**Tuning the band gap of Sn2SeS3 (P3m1) by varying the biaxial strain in the (0001) plane**

For Sn2SeS3 (P3m1), find the biaxial strain in the (0001) plane that gives a band gap of 1.052 eV, within 0.020 eV. Method HSE06@PBE, program GPAW 26.7.0. All structures had been relaxed with PBE+D3(BJ) before these calculations. Runs are possible only at -3.6, -2.4, -1.2 and 0 %.

Start at -1.2 %, giving 1.155 eV.

Above target, direction unknown. Second run at -3.6 %: 0.922 eV.

A straight line through the last two runs reaches the target near -2.3 %. The nearest available setting is -2.4 %, which gives 1.044 eV.

The target of 1.052 eV is met within tolerance, so the search stops here.